Screening crystals of space group Immm by longitudinal speed of sound

Question: which of 10 crystals of space group Immm has a longitudinal speed of sound of 5.079 km/s, within 0.100 km/s? We calculate the longitudinal speed of sound with HSE06 in the unnamed code, one candidate at a time. The table lists the known mean atomic mass of each candidate.

```json
[
  {"candidate": "HfTi2C3", "mean atomic mass (u)": 51.71},
  {"candidate": "Mg3Te2Se", "mean atomic mass (u)": 67.85},
  {"candidate": "NbMo3", "mean atomic mass (u)": 95.19},
  {"candidate": "Y2TaAs3O", "mean atomic mass (u)": 85.65},
  {"candidate": "VPt2", "mean atomic mass (u)": 147.03},
  {"candidate": "Nb2CoSi2", "mean atomic mass (u)": 60.18},
  {"candidate": "Nb2CuSi2", "mean atomic mass (u)": 61.11},
  {"candidate": "Nb2NiSi2", "mean atomic mass (u)": 60.14},
  {"candidate": "Nb2PtSi2", "mean atomic mass (u)": 87.41},
  {"candidate": "Y2TaP3O", "mean atomic mass (u)": 66.81}
]
```

For crystals of space group Immm, earlier results point one way: a higher mean atomic mass mostly comes with a lower longitudinal speed of sound. The choice of candidate follows this.

Starting with NbMo3, we get a longitudinal speed of sound of 6.458 km/s. Above target. Next is VPt2, with a higher mean atomic mass of 147.03 u. Result: 5.071 km/s. That settles it. This crystal is the one looked for.